Which value of the thickness of a film with (001) faces gives CaO (rock salt) the required minimum direct gap

Here is a search problem. For CaO (rock salt), at which thickness of a film with (001) faces does the minimum direct gap come to 2.94 eV within 0.01 eV? The runs use PBEsol in Quantum ESPRESSO. Only the settings 7.2, 9.6, 11.9 and 14.3 Å are open to us, so we work with these.

We start at 9.6 Å. The result is 3.01 eV. Too high so far. To see which way the value moves, we make a second run at 11.9 Å, which gives 3.06 eV.

Since the last step took us further from the target, we go the other way to 7.2 Å. This gives 2.94 eV. That is close enough to the target of 2.94 eV, and we can stop.